How to set the share of Se replaced by Te so that WMoSe3S (Pmn2_1) reaches a chosen lattice parameter a

To find the share of Se replaced by Te that brings the lattice parameter a of WMoSe3S (Pmn2_1) to 3.3563 Å (within 0.0080 Å), I ran a series of PBE+D3(BJ) calculations with VASP 6.6.1. The choice is limited to 0, 33.3, 66.7, 83.3 and 100 %, so any answer has to be one of those.

The first run, at 100 %, gives 3.4051 Å.
Too high on the first try, and that try was already at one end of the range. So the remaining candidates all lie on one side, and the next run uses 83.3 %, giving 3.3797 Å.
Fitting a straight line to the last two runs suggests 68 %. The closest setting on offer is 66.7 %, and the result is 3.3527 Å.
That meets the target within the tolerance, and the search ends here.